Problem: at which pressure does the density of ZnCuH3 (cubic perovskite) reach 5.266 g/cm³, within 0.040 g/cm³? We answer this with PET-OMat-S calculations in UPET 0.3.1. Calculations are available only at the following settings: 0, 3, 6 and 12 GPa.

We begin at 0 GPa and obtain 5.042 g/cm³. Recall that pressure raises the density. The value so far being too low, the next run takes 3 GPa, and the result is 5.242 g/cm³. The search ends at 3 GPa with 5.242 g/cm³, after two runs.